Finding a crystal with a given electron affinity among single layers

Among 12 single layers, the one with an electron affinity of 6.4 eV is to be found, to within 0.1 eV. The candidates are calculated one at a time in VASP with r2SCAN. A different method, PBEsol, had been used to relax the crystal structures before these calculations were made.

Earlier calculations have provided the band gap of all candidates. They are collected in the following table.

| candidate | band gap (eV) |
|---|---|
| Hf2TiS6 | 0.8 |
| ScInSb4Se8Br2 | 1.4 |
| Zr2Hf4Se7S5 | 1.0 |
| AlB3P4 | 1.7 |
| Bi2Sb2Te5S | 0.9 |
| PtSnS4 | 1.5 |
| Zr2Se3S | 1.2 |
| FeClO | 0.4 |
| Ti2Se3S | 0.7 |
| Hf2Se3S | 0.9 |
| TiGeO3 | 2.0 |
| CaMg2Br6 | 5.4 |

For single layers, the band gap and the electron affinity have mostly moved in opposite directions in earlier results: a larger band gap went with a smaller electron affinity. The next candidate is chosen on this basis.

To begin with, the electron affinity of Zr2Se3S is calculated. It is 5.6 eV. The value is too low. The next candidate is therefore FeClO, whose band gap of 0.4 eV is smaller, and 6.4 eV is found for it. Since the result is close enough to the target, 6.4 eV, this crystal is taken as the answer.